Among 14 crystals that contain silicon, we want one with a minimum direct gap of 0.5 eV, accepting a deviation of up to 0.1 eV. The candidates are run one by one with PBEsol in SIESTA 5.4.2. We did not relax the structures with the same method. They had been relaxed with PBE before these calculations.

To guide the choice, the table gives the mean atomic mass of every candidate, which we already have.

```
candidate	structure	mean atomic mass (u)
Si6SnC7	R3m	26.5
ZrSi4GeN8	R3m	27.7
CrSi2	P6_422	36.1
Si4GeSnN8	Pm	29.7
SiGe	P6_3mc	50.4
TiSi2O6	C2/c	22.2
Hf3Si3N8	R3	52.3
SiO2	Fd-3m	20.0
MgZnSiGeO6	R3	28.6
SiGeN2O	Cm	28.9
Si5GeN8	Pm	23.2
K2BaSi4	Ima2	46.8
ZrSiC2	P3m1	35.8
Si3Ge3N8	R3	29.6
```

For crystals that contain silicon, previous results suggest that the mean atomic mass and the minimum direct gap tend to move in opposite directions: a higher mean atomic mass mostly means a smaller minimum direct gap. The search makes use of this. A first run for TiSi2O6 yields 3.4 eV. Too high. We therefore moved to a higher mean atomic mass and took CrSi2, with 36.1 u. It yields 0.5 eV. With this value inside the tolerance, the search is complete and this crystal is the answer.